## Which of the crystals that contain oxygen has the wanted volume per atom?

Among 12 crystals that contain oxygen, which one reaches a volume per atom of 14.3 Å³ within 0.7 Å³? The volume per atom is calculated for a single candidate at a time, using PBE in VASP.

The table below lists the known mean atomic mass of each candidate.

```json
[
  {"candidate": "AlO2", "structure": "cubic Laves", "mean atomic mass (u)": 19.7},
  {"candidate": "Sr3Ta2O", "structure": "P6/mmm", "mean atomic mass (u)": 106.8},
  {"candidate": "Bi6O", "structure": "P4/mmm", "mean atomic mass (u)": 181.4},
  {"candidate": "HfO2", "structure": "rutile", "mean atomic mass (u)": 70.2},
  {"candidate": "ZrO2", "structure": "Pca2_1", "mean atomic mass (u)": 41.1},
  {"candidate": "CaNb2O5", "structure": "P6/mmm", "mean atomic mass (u)": 38.2},
  {"candidate": "CsO2", "structure": "I4/mmm", "mean atomic mass (u)": 55.0},
  {"candidate": "Si2O", "structure": "Fmmm", "mean atomic mass (u)": 24.1},
  {"candidate": "La4TaO", "structure": "F-43m", "mean atomic mass (u)": 125.4},
  {"candidate": "ZnO3", "structure": "Cu3Au type", "mean atomic mass (u)": 28.3},
  {"candidate": "Mg3SnO4", "structure": "P4/nmm", "mean atomic mass (u)": 32.0},
  {"candidate": "LuYO", "structure": "P-3m1", "mean atomic mass (u)": 93.3}
]
```

Within crystals that contain oxygen, earlier results show the mean atomic masses and volumes per atom mostly rising together, with a higher mean atomic mass usually meaning a larger volume per atom. This is what guides our choice. Our first choice is La4TaO. Its volume per atom is 28.3 Å³. That is too high, so next comes a crystal with a lower mean atomic mass: CsO2, whose mean atomic mass is 55.0 u. It gives 24.6 Å³. Too high, so we move to a lower mean atomic mass and try Si2O (24.1 u). Its result is 15.8 Å³. The value is too high. AlO2 has a lower mean atomic mass, namely 19.7 u, so it comes next, giving 10.1 Å³. After four runs, the search stops without finding the crystal. The rule behind the search places its mean atomic mass between 19.7 u and 24.1 u, and no candidate left untried has a value there. The nearest we came was Si2O, with 15.8 Å³.